Task: tune the pressure until SiGe (Cm) has a mean nearest-neighbour distance of 2.3660 Å, within 0.0007 Å. All runs are Tersoff in LAMMPS. The available settings are limited to 0, 0.5, 1 and 1.5 GPa, and the answer must be sought among these.

We started at 1 GPa and got 2.3704 Å. The value so far is too high. Since pressure usually brings the atoms closer together, the next run uses 1.5 GPa, which gives 2.3662 Å. Close enough to 2.3660 Å, so we're done.